Among 12 crystals that contain chlorine, one is wanted with an effective hole mass of 1.97 mₑ, give or take 0.07 mₑ. The effective hole mass comes from PBEsol+D3 calculations in SIESTA, run for one candidate at a time. Earlier calculations already give the band gap for every candidate, as listed here.

| candidate | structure | band gap (eV) |
|---|---|---|
| CsKAgSbCl6 | F-43m | 1.07 |
| La2B4BrClO8 | P1 | 4.12 |
| Na3BrCl2 | P-3m1 | 4.34 |
| Ca2ZnCl2O2 | I4/mmm | 2.10 |
| CsPb2Cl5 | I4/mcm | 3.66 |
| Cs2AgSbCl6 | Fm-3m | 1.10 |
| Ca2AsCl | R-3m | 1.27 |
| NaCl | rock salt | 5.16 |
| Rb4HCl3 | P4/mmm | 3.24 |
| K2AgSbCl6 | Fm-3m | 1.03 |
| NaClO3 | P2_1/m | 4.68 |
| AgBiPCl | R3m | 0.46 |

The choice here is guided by earlier results for crystals that contain chlorine, where a larger band gap has mostly come with a larger effective hole mass.

A first calculation for AgBiPCl yields an effective hole mass of 0.42 mₑ. That is too low, so the next candidate has a larger band gap: La2B4BrClO8, with 4.12 eV. It gives 1.97 mₑ. This is the crystal that was being looked for, so the search ends here.